Objective: one of 12 crystals that contain gallium with a formation energy of -0.403 eV/atom, to within 0.050 eV/atom. Method: r2SCAN in VASP 6.6.1, one candidate per run.

Earlier calculations give the mean nearest-neighbour distance of each candidate:

\begin{tabular}{lrr}
\hline
candidate & structure & mean nearest-neighbour distance (Å) \\
\hline
AlGa2P3 & P6\_3mc & 2.361 \\
AlGa4Sb2As3 & R3m & 2.504 \\
Al3Ga2In5Sb6As4 & Pm & 2.619 \\
Sc3Al2GaN6 & Amm2 & 1.974 \\
Y5GaN6 & P-6m2 & 2.255 \\
Al2GaIn5Sb2P6 & Fmm2 & 2.485 \\
Sc3AlGa3N7 & Cm & 2.092 \\
RbGa6Au4 & P-6m2 & 2.752 \\
GaAgHg2S4 & Pmn2\_1 & 2.388 \\
Ga5Sb2P3 & R3m & 2.428 \\
Al2GaAg3S6 & P31m & 2.413 \\
Al2GaInP4 & R3m & 2.383 \\
\hline
\end{tabular}

For crystals that contain gallium, a higher formation energy is mostly found together with a larger mean nearest-neighbour distance, according to earlier results. Candidates are chosen accordingly.

The search starts with Al3Ga2In5Sb6As4: -0.298 eV/atom.

Since the result is too high, the next candidate has a smaller mean nearest-neighbour distance. AlGa4Sb2As3, with 2.504 Å, gives -0.337 eV/atom.

Linear estimate: mean nearest-neighbour distance of about 2.309 Å. Among the remaining candidates, AlGa2P3 (2.361 Å) is nearest and yields -0.586 eV/atom.

A linear estimate in mean nearest-neighbour distance gives about 2.466 Å. The best match left is Al2GaIn5Sb2P6 (2.485 Å), with -0.377 eV/atom.

The crystal therefore matches the target of -0.403 eV/atom within tolerance, after four runs.